Runs with GLLB-SC in GPAW are used to pin down the pressure at which the minimum direct gap of ScNbO4 (P-4m2) equals 4.28 eV, to within 0.01 eV. The crystal structures had been relaxed beforehand with PBE. For reference, the available settings are 0, 2, 4 and 8 GPa, and no others.

We begin at 0 GPa, which gives 4.19 eV. As the opening run used the end-most setting and the result was too low, the search can only go one way from here. 2 GPa gave 4.21 eV. A straight line through the last two runs reaches the target at about 9.0 GPa. The nearest setting available is 8 GPa, which gives 4.28 eV. This meets the target of 4.28 eV to within the tolerance, and the search ends.